We search 14 crystals of space group Cmmm that contain tungsten for one with a Debye temperature of 256.83 K, allowing 10.00 K either way. Each candidate is calculated on its own, with PBEsol in VASP 6.6.1. From earlier calculations we already know the mean nearest-neighbour distance of each candidate. Here they are:

```
candidate   mean nearest-neighbour distance (Å)
ZrW                                        2.85
AlW                                        2.68
RuWO4                                      1.96
W3MoSi8                                    2.59
NbAl6W                                     2.69
WMo                                        2.72
NbW                                        2.77
HfTiW2O8                                   1.99
WMoSi4                                     2.59
NbW2MoSi8                                  2.61
VWSi4                                      2.57
Ti6Co2NiW3                                 2.61
HfWO4                                      2.02
NbWMo2                                     2.71
```

Here is a helpful pattern from earlier results: among crystals of space group Cmmm that contain tungsten, the Debye temperature mostly falls as the mean nearest-neighbour distance rises. So we let the mean nearest-neighbour distance guide our choice.

Our first candidate, WMo, gives 409.65 K. We are above the target, which points to a larger mean nearest-neighbour distance. The next candidate is ZrW, with a mean nearest-neighbour distance of 2.85 Å, and it gives 253.81 K. We have found our crystal, so the search is finished.